### Tuning the density of ZnSn3O4 (I4mm) by strain along [001] under uniaxial stress

For ZnSn3O4 (I4mm), I need the strain along [001] under uniaxial stress that brings the density to 5.98 g/cm³, within 0.01 g/cm³. The runs use PBE+D3(BJ) in ABINIT 10.8.3. Only -2, -1, 0, +1 and +2 % can be computed, so I stay with those.

I begin with 0 % and get 5.88 g/cm³. So far the result is too low. I know that stretching a crystal usually lowers its density. That points to −2 %, and there I got 5.99 g/cm³. That is within the tolerance, so I stop here.